Task: among 9 crystals of space group Pn-3m, identify one whose formation energy is -0.118 eV/atom to within 0.020 eV/atom. The formation energy is obtained with PET-MAD-S 1.6 calculations in UPET 0.3.1, one crystal at a time. The candidates are listed below with their mean atomic mass, which is known beforehand.

```json
[
  {"candidate": "Hg3Sb2", "mean atomic mass (u)": 169.06},
  {"candidate": "Ag2S", "mean atomic mass (u)": 82.60},
  {"candidate": "Hg3Bi2", "mean atomic mass (u)": 203.95},
  {"candidate": "Cd2H3F", "mean atomic mass (u)": 41.14},
  {"candidate": "Mg3BeC2", "mean atomic mass (u)": 17.66},
  {"candidate": "Hg3P2", "mean atomic mass (u)": 132.74},
  {"candidate": "Au2S", "mean atomic mass (u)": 142.00},
  {"candidate": "Zn3Sb2", "mean atomic mass (u)": 87.93},
  {"candidate": "Cu2S", "mean atomic mass (u)": 53.05}
]
```

Among crystals of space group Pn-3m, a higher mean atomic mass has mostly gone with a higher formation energy in earlier results, and we use this to choose. First, Ag2S: -0.076 eV/atom. The value is too high. Moving to a lower mean atomic mass, Cu2S (53.05 u) gives -0.113 eV/atom. We have found the crystal matching -0.118 eV/atom, after two runs.